Among 12 zinc vacancies, we look for one with a defect formation energy of 4.392 eV, to within 0.100 eV. Each candidate is calculated in turn with MACE-MPA-0+D3(BJ), using MACE. The table below gives the outward shift of the neighbours of the candidates, as found in earlier calculations.

```
candidate    crystal structure                                             defect  mean outward shift of neighbours (Å)
Zn2In2S5                     –  Zn vacancy (site 2 of 2), sheet, cell of 35 atoms                                 -0.13
LiNbZnO4                P4_122                       Zn vacancy, cell of 27 atoms                                  0.07
ZnCd3Te2Se2               Cmm2                       Zn vacancy, cell of 31 atoms                                 -0.16
MgZn2Cd3S6                P3m1         Zn vacancy (site 2 of 2), cell of 35 atoms                                 -0.03
Zn4CdS5                    R3m         Zn vacancy (site 4 of 4), cell of 29 atoms                                 -0.05
ZnSiO3                     R32                       Zn vacancy, cell of 39 atoms                                 -0.01
Mg2ZnCdO4                   Cm         Zn vacancy (site 1 of 2), cell of 31 atoms                                  0.18
MgZnSeS                   P3m1                       Zn vacancy, cell of 35 atoms                                  0.01
Zn2CdO3                   P3m1         Zn vacancy (site 2 of 2), cell of 23 atoms                                  0.17
Mg2Zn3CdTe6               P3m1         Zn vacancy (site 1 of 3), cell of 35 atoms                                 -0.09
CdZnS2                    P3m1                       Zn vacancy, cell of 35 atoms                                 -0.06
Zn2SeS                   P-4m2                       Zn vacancy, cell of 31 atoms                                 -0.15
```

We are guided by earlier results for zinc vacancies, in which those with a larger outward shift of the neighbours mostly show a higher defect formation energy.

1. For the Zn vacancy in CdZnS2, the first candidate, the defect formation energy is 2.977 eV.
2. The value falls short, so we go to the Zn vacancy in MgZnSeS, whose outward shift of the neighbours of 0.01 Å is larger. We obtain 3.195 eV.
3. Since the value is too low, we pick a candidate with a larger outward shift of the neighbours. That is the Zn vacancy in LiNbZnO4, at 0.07 Å, which yields 5.121 eV.

After three runs, the search ends without a match. Going by the results so far and the rule we used to guide the search, the crystal we want should have an outward shift of the neighbours between 0.01 Å and 0.07 Å. None of the untried candidates lies in that interval. The closest result was that of the Zn vacancy in LiNbZnO4, at 5.121 eV.